The pressure is sought at which the minimum optical phonon frequency of CuBiSeO (P4/nmm) comes to 59 cm⁻¹ (tolerance 1 cm⁻¹). Method: LDA in CP2K. Runs can be made at 0, 2.5, 5, 7.5 and 10 GPa only.

The first run, at 0 GPa, gives 50 cm⁻¹. Since the first run, at an end setting, already gave a value that is too low, only one side is left. Next: 2.5 GPa, giving 58 cm⁻¹. The target of 59 cm⁻¹ is met within the tolerance, and the search stops here.